A target mean nearest-neighbour distance of 2.5445 Å for CdS (zinc blende), within 0.0050 Å, is approached by varying the share of Cd replaced by Mg, with each run computed using r2SCAN in the unnamed code. The accessible settings were limited to 0, 25, 50, 75 and 100 %, and no intermediate values were considered.

At 25 %, a value of 2.4886 Å is obtained.
Since the value is too low and its dependence on the setting is not yet known, a run at 75 % is added, giving 2.4638 Å.
Since the previous step increased the deviation, a run on the opposite side, at 0 %, is performed and gives 2.5452 Å.
The tolerance is therefore satisfied, and the search was completed after three runs.
If the runs are interpolated, exactly 2.5445 Å is reached at about 0.3 %.